The question here is at which share of Ti replaced by Zr the volume per atom of HfTi3Si3Ge (Pm) reaches 15.31 Å³, to within 0.10 Å³. We answer it with PET-OMAD-S calculations in UPET. We can run calculations at 0, 33.3, 66.7 and 100 % and at no other settings.

Starting at 100 %, the result is 17.40 Å³. With the first run at the end of the available range and its result too high, the search can only move one way. Next is 33.3 %, which gives 16.08 Å³. The result moved towards the target without reaching it, so 0 %, further along, is next. It yields 15.36 Å³. This meets the target of 15.31 Å³ within the tolerance, so no further runs are needed.